Calculations with PBEsol in VASP 6.6.1 determine the biaxial strain in the (10-10) plane at which the density of MnCO3 (R-3c) comes to 3.73 g/cm³, within 0.01 g/cm³. The choice of setting is restricted to -1, 0, +1 and +2 %.

The first run, at 0 %, gives 3.82 g/cm³. Because stretching a crystal usually lowers its density, a value that is too high calls for a move to +2 %. That setting gives 3.73 g/cm³. This meets the target within the tolerance, and no further runs are needed.